### GaInSbAs (R3m): thickness of a film with (11-20) faces required for a given ionisation energy

Question: at which thickness of a film with (11-20) faces does the ionisation energy of GaInSbAs (R3m) reach 4.91 eV, within 0.01 eV? Answered by calculations with LDA in VASP 6.6.1. Structural relaxation was done separately, with PBEsol. The admissible settings are 4.3, 6.5, 8.6 and 10.8 Å, and no others.

First run, at 6.5 Å: 4.95 eV. The result exceeds the target. To find the direction, a second run is made at 10.8 Å, giving 4.87 eV. Since the target falls between the results at 6.5 Å and 10.8 Å, the next run is at 8.6 Å, which lies between them. Result: 4.92 eV. The result lies within the tolerance around the target 4.91 eV. The search stops after three runs.